At what share of Sn replaced by Ge does the lattice parameter b of HfSn3O8 (C2/m) reach 6.05 Å, within 0.02 Å? Calculations with SevenNet-l3i5 in SevenNet 0.13.0 were used to find out. Calculations are available only at the following settings: 0, 33.3, 66.7 and 100 %.

The search begins at 0 %, which gives 6.50 Å. The first run sat at one end of the available settings and its value came out too high. That leaves only the settings on one side, so the next run uses 33.3 %, which gives 6.34 Å. A straight line through the last two runs reaches the target at about 94 %. The nearest available setting is 100 %, which gives 6.04 Å. That is close enough to the target of 6.05 Å, and the search ends.